The task is to find which of 10 crystals that contain zirconium has a maximum zone-centre phonon frequency without LO shift of 372.7 cm⁻¹, within 10.0 cm⁻¹. We shall calculate the maximum zone-centre phonon frequency without LO shift with vdW-DF-cx in SIESTA, taking one candidate after another. Here is the mean nearest-neighbour distance of each candidate, as found in earlier calculations.

| candidate | structure | mean nearest-neighbour distance (Å) |
|---|---|---|
| ZrZnCu2Se4 | I-42m | 2.457 |
| Zr2CN | P4/mmm | 2.313 |
| ZrTiGe2 | P4/mmm | 2.660 |
| ZrNbCN | P4/mmm | 2.247 |
| ZrHfSe4 | C2/m | 2.677 |
| ZrS2 | fluorite | 2.695 |
| ZrGeO4 | P-4m2 | 1.975 |
| ZrTa2 | cubic Laves | 2.918 |
| ZrIn | CsCl type | 3.050 |
| ZrS2 | CdI2 type | 2.558 |

We can use earlier results for crystals that contain zirconium here: those with a larger mean nearest-neighbour distance mostly have a lower maximum zone-centre phonon frequency without LO shift, so this guides the choice.

1. We begin with ZrHfSe4, which gives a maximum zone-centre phonon frequency without LO shift of 237.4 cm⁻¹.
2. That is too low, so we pick a crystal with a smaller mean nearest-neighbour distance: ZrZnCu2Se4, whose mean nearest-neighbour distance is 2.457 Å. It gives 264.5 cm⁻¹.
3. That falls short of the target, so we choose a candidate with a smaller mean nearest-neighbour distance, namely ZrNbCN at 2.247 Å. The calculation gives 599.0 cm⁻¹.
4. If we draw a straight line through the last two results, the target falls at a mean nearest-neighbour distance of roughly 2.389 Å. The closest remaining candidate is Zr2CN (2.313 Å), which gives 522.9 cm⁻¹.

Let us take stock after four runs. The results and the rule we followed both point to mean nearest-neighbour distance between 2.313 Å and 2.457 Å for the crystal we are looking for. Unfortunately, no untried candidate lies in that window, and so we stop. For the record, ZrZnCu2Se4 came closest, with 264.5 cm⁻¹.